### The strain along [110] under uniaxial stress at which Si5GeN8 (I-4) reaches a chosen transverse strain

Using SevenNet-l3i5 in SevenNet, we calculate the transverse strain of Si5GeN8 (I-4) at several values of the strain along [110] under uniaxial stress until it reaches -0.335 %, within 0.040 %. Here the available settings are -1.5, -0.75, +0.75 and +1.5 %, and results exist for no others.

We begin at +0.75 % and obtain -0.183 %. We know that a crystal that is stretched in one direction usually shrinks across it. With the value so far too high, this tells us to continue with +1.5 %, and that run yields -0.359 %.

The result agrees with -0.335 % to within the tolerance, and no further runs are needed. Interpolating between the runs, we estimate that a value of exactly -0.335 % would lie at about +1.398 %.